**ZnSiN2 (P3m1): density controlled by biaxial strain in the (0001) plane**

The target is a density of 4.76 g/cm³ for ZnSiN2 (P3m1), to within 0.01 g/cm³. The setting varied is biaxial strain in the (0001) plane, and each run uses vdW-DF-cx in SIESTA. Of all possible settings, only -0.75, 0, +0.75 and +1.5 % are covered by calculations.

The search begins at +0.75 %, with a result of 4.70 g/cm³.

The value so far is too low. Since stretching a crystal usually lowers its density, the next setting is 0 %, on the side this points to. It gives 4.76 g/cm³. The search is complete after two runs, since the result lies within the tolerance.